The task is to find the biaxial strain in the (10-10) plane at which the volume per atom of LaGa3Pd2 (P6/mmm) reaches 18.08 Å³, to within 0.04 Å³. Calculations with r2SCAN in VASP 6.6.1 are used to answer it. Runs are limited to -1.2, 0, +1.2 and +2.4 %, and no intermediate settings are available.

We began at 0 %, which gives 18.34 Å³.
Because stretching a crystal usually gives it more volume, a value that is too high points towards −1.2 %. That setting is run next and yields 18.09 Å³.
The value falls within tolerance, which concludes the search after two runs.